# Setting the lattice parameter a of CsCaF3 (cubic perovskite): a search over pressure

Calculations with PBEsol in GPAW 26.7.0 determine the pressure at which CsCaF3 (cubic perovskite) has a lattice parameter a of 4.398 Å, to within 0.007 Å. Runs are available only at 0, 2, 4 and 6 GPa.

Starting at 6 GPa, the calculation gives 4.364 Å. Current result: too low. Because pressure usually shortens the lattice parameters, the search moves to 4 GPa. Result: 4.402 Å. The result lies within tolerance. Total: two runs. Exactly 4.398 Å corresponds, by interpolation, to about 4.21 GPa.